## Setting biaxial strain in the (11-20) plane to reach a chosen in-plane stress in AlSb (wurtzite)

The aim is to find the biaxial strain in the (11-20) plane at which AlSb (wurtzite) attains an in-plane stress of -0.540 GPa (tolerance 0.100 GPa). Calculations with WC in SIESTA 5.4.2 are used to answer this. The admissible settings are limited to -1, -0.5, +0.5 and +1 %.

The search begins at +1 %, which gives 1.072 GPa. At this stage the result is too high. It is known that more stretching needs more tensile stress. The search therefore moves to -0.5 %, where the value is -0.550 GPa. With this result inside the tolerance, the search stops. Interpolation between the calculated points gives about -0.491 % for a value of exactly -0.540 GPa.